Calculations with PW91 in SIESTA 5.4.2 were made one candidate at a time to find which of 11 crystals that contain nitrogen had an elastic constant C11 of 367 GPa, with a tolerance of 8 GPa.

Earlier calculations had already given the formation energy for every candidate. These values are collected below.

```
candidate         formation energy (eV/atom)
Al3P2N (I-4m2)                        -0.747
YSc2N3 (I4/mmm)                       -2.123
TiWCN (R3m)                           -0.842
K10IN3 (P-6m2)                        -0.012
Al3As2N (I-4m2)                       -0.587
ScV2BrN2 (P-6m2)                      -1.190
ScInN2 (P4/mmm)                       -0.965
Y2InN3 (P-3m1)                        -1.308
ZnGeN2 (R3m)                          -0.209
ScInN2 (R-3m)                         -1.013
Sc2InN3 (I4/mmm)                      -1.429
```

The selection was guided by earlier results for crystals that contain nitrogen, in which the elastic constant C11 was mostly lower where the formation energy was higher.

A first calculation, for K10IN3, gave an elastic constant C11 of 22 GPa. The result fell short of the target, and a candidate with a lower formation energy was chosen, Sc2InN3 at -1.429 eV/atom. This gave 370 GPa. The crystal examined last was accordingly the one being looked for.